So we have 13 crystals of space group R-3m to pick from. Target elastic constant C11: 158.5 GPa, tolerance 10.0 GPa. Calculations are PET-OMat-S in UPET, one crystal at a time. Here is what earlier calculations give for the volume per atom of each candidate.

```
candidate   volume per atom (Å³)
Mg3AlSi8                    19.1
Y4MgScIr2                   22.7
NiRuSi4                     14.3
AlCoCu2                     12.4
HfSi5N8                      9.4
Cd2BiCl                     29.4
Rh4PbAs                     17.8
ZrTaW2Mo4                   16.7
YInP2                       22.1
Ta2Nb2WGe5                  18.1
GdYAs2                      25.2
Zn3In2                      21.4
GeSnN2                      12.6
```

In crystals of space group R-3m, earlier results link the two the other way round. A larger volume per atom mostly means a lower elastic constant C11. We let that steer the choice.

We start with Zn3In2. Its elastic constant C11 comes out at 78.3 GPa. That's below the target. We go for a smaller volume per atom: Ta2Nb2WGe5, with 18.1 Å³. Result: 195.6 GPa. A linear estimate from the last two results says: volume per atom near 19.1 Å³. The nearest candidate left is Mg3AlSi8, with 19.1 Å³. Result: 127.7 GPa. So the search ends without a match. From what we have seen, and from the rule we used, the right crystal would have its volume per atom between 18.1 Å³ and 19.1 Å³. No remaining candidate has that. The closest was Mg3AlSi8, with 127.7 GPa.